Target volume per atom of TaNbAs2 (Imm2): scan over biaxial strain in the (100) plane

The question was at which biaxial strain in the (100) plane the volume per atom of TaNbAs2 (Imm2) would come to 17.47 Å³, with a tolerance of 0.03 Å³. Calculations with MACE-MPA-0+D3(BJ) in MACE 0.3.16 were used to answer it. Runs were limited to 0, +0.8, +1.6 and +2.4 %, and the answer was sought among these settings only.

Starting at +1.6 %, the calculation returned 17.31 Å³. The value at that point was too low. Since stretching a crystal usually gives it more volume, the next run used +2.4 %, which gave 17.48 Å³. This was within the tolerance, and the search ended there. From interpolation between the runs, the setting for exactly 17.47 Å³ was estimated at about +2.353 %.